Among 10 crystals that contain aluminium, we look for one with a minimum direct gap of 3.040 eV, within 0.100 eV. The minimum direct gap is calculated with LDA using SIESTA 5.4.2, for one candidate after another. These calculations start from structures that had been relaxed with PBEsol, not with the method used for the values themselves. We start from the mean atomic mass, which is known for all candidates. It is listed here:

```
candidate,mean atomic mass (u)
AlGaIn4P6 (P3m1),61.8
Al2InSb3 (I-4m2),89.0
AlGa2BN4 (Cm),29.2
Al2HgTe4 (I-4),109.3
AlSb (wurtzite),74.4
ScAlN2 (R3m),25.0
Al3BSb4 (P-4m2),72.3
ScAlN2 (P3m1),25.0
AlGa5N6 (R3),38.3
Al3GaAs3P (R3m),50.8
```

Since earlier results for crystals that contain aluminium show that a higher mean atomic mass mostly goes with a smaller minimum direct gap, we can use the mean atomic mass to guide the choice.

For the first candidate, AlGaIn4P6, the minimum direct gap is 0.609 eV.

As the value falls short of the target, a crystal with a lower mean atomic mass is chosen next. This is ScAlN2 (R3m), at 25.0 u, and the result is 3.084 eV.

Since the result lies within the tolerance of the target, this is the crystal we were searching for.